Which biaxial strain in the (001) plane brings the volume per atom of MgO (rock salt) to 9.700 Å³, within 0.020 Å³? The answer is sought with PBEsol in Quantum ESPRESSO. Calculations are available only at the following settings: 0, +0.8, +1.6 and +2.4 %.

The first run, at 0 %, gives 9.370 Å³.

The value so far is too low. Since stretching a crystal usually gives it more volume, the next run moves to +1.6 %, which gives 9.580 Å³.

The linear estimate from the last two runs is about +2.51 %. We take +2.4 %, the nearest setting available, and obtain 9.688 Å³.

This lies within the tolerance of the target, so the search ends after three runs.